### Finding the strain along [110] under uniaxial stress that gives BaTiO3 (cubic perovskite) a chosen volume per atom

For BaTiO3 (cubic perovskite), we look for the strain along [110] under uniaxial stress that gives a volume per atom of 12.66 Å³, accepting a deviation of 0.01 Å³. The runs are done with Quantum ESPRESSO at the PBEsol level. The runs can only be carried out at the following settings: 0, +0.5, +1 and +1.5 %.

We begin with 0 %, which yields 12.59 Å³. Known from physics: stretching a crystal usually gives it more volume. With the current value too low, the search moves to +0.5 % and obtains 12.63 Å³. A straight line through the last two runs reaches the target at about +0.87 %. The nearest available setting is +1 %, which gives 12.66 Å³. That is close enough to the target, and no further run is needed.